### The biaxial strain in its plane required for a given film height of SnSb2Te4 (single layer)

Calculations with PBE in GPAW 26.7.0 are used to find the biaxial strain in its plane at which the film height of SnSb2Te4 (single layer) comes to 11.27 Å, allowing a deviation of 0.02 Å. Calculations can be performed only at the following settings: -1.2, 0, +1.2 and +2.4 %.

Starting at +1.2 %, one obtains 11.01 Å. The value falls short of the target. One run alone does not indicate the direction of change, so a further run follows at +2.4 %, giving 10.88 Å. On a linear estimate from the preceding two runs, the target should be met near -1.2 %. The next run is at -1.2 %, the nearest setting available, and gives 11.26 Å. This value lies within the tolerance, so no further runs are needed.